# On the choice of share of Sc replaced by Al for a given mean nearest-neighbour distance of ScInN2 (R3m)

At what share of Sc replaced by Al does ScInN2 (R3m) attain a mean nearest-neighbour distance of 1.977 Å, to within 0.007 Å? Calculations with PBEsol in Quantum ESPRESSO are used to answer this. Within this study, a crystal can be evaluated at 0, 33.3, 66.7 and 100 % only.

The search begins at 0 %, where the result is 2.101 Å.

The first run used the extreme setting, and the value it gave is too high. Only settings on one side of the range remain, so 33.3 % is tried next. It gives 2.015 Å.

The last step brought the value closer but fell short, so the setting is advanced to 100 %. The result is 1.951 Å.

A linear estimate from the last two runs places the target near 73 %. The closest setting available is 66.7 %, which yields 1.979 Å.

With this result inside the tolerance, the search is complete after four runs.

For reference, all runs discussed so far are collected below, in chronological order.

| share replaced (%) | mean nearest-neighbour distance (Å) |
|---|---|
| 0 | 2.101 |
| 33.3 | 2.015 |
| 100 | 1.951 |
| 66.7 | 1.979 |